## Sifting through crystals of three elements in pursuit of a given Debye temperature

We look for a crystal with a Debye temperature of 362 K, within 10 K, among 11 crystals of three elements, calculating one candidate after another with PET-OMAD-S in UPET 0.3.1.

For each candidate, the mean nearest-neighbour distance has already been calculated. Those values are as follows.

\begin{tabular}{lr}
\hline
candidate & mean nearest-neighbour distance (Å) \\
\hline
Ag2ICl (P3m1) & 2.62 \\
Zr5MoN6 (P-6m2) & 2.23 \\
Ta2SiGe (Pmm2) & 2.66 \\
GeSn4C3 (P-4m2) & 2.25 \\
Y3Zn2Tl (P-3m1) & 3.04 \\
NaAlSi (P4/nmm) & 2.74 \\
Ti2Zn5Rh (I4/mmm) & 2.66 \\
TiGaNi2 (Heusler) & 2.52 \\
Sc4InN5 (R-3m) & 2.24 \\
ScInN2 (R3m) & 2.10 \\
Zn4Te3Se (P-4m2) & 2.57 \\
\hline
\end{tabular}

Previous results for crystals of three elements suggest a useful rule: where the mean nearest-neighbour distance is larger, the Debye temperature is mostly lower. The search makes use of this.

Beginning with ScInN2, we obtain a Debye temperature of 399 K.

Since the value is above the target, a crystal with a larger mean nearest-neighbour distance comes next. Zr5MoN6, whose mean nearest-neighbour distance is 2.23 Å, yields 602 K.

Here the rule of thumb fails: the value for Zr5MoN6 moves away from the target, so the mean nearest-neighbour distance cannot be all that matters. The search carries on. Since the value is above the target, a crystal with a larger mean nearest-neighbour distance comes next. Ag2ICl, whose mean nearest-neighbour distance is 2.62 Å, yields 94 K.

A linear estimate from the two latest results places the target at about 2.41 Å in mean nearest-neighbour distance. TiGaNi2, at 2.52 Å, is the closest remaining candidate, giving 366 K.

With that result, the search has found its crystal, after four runs.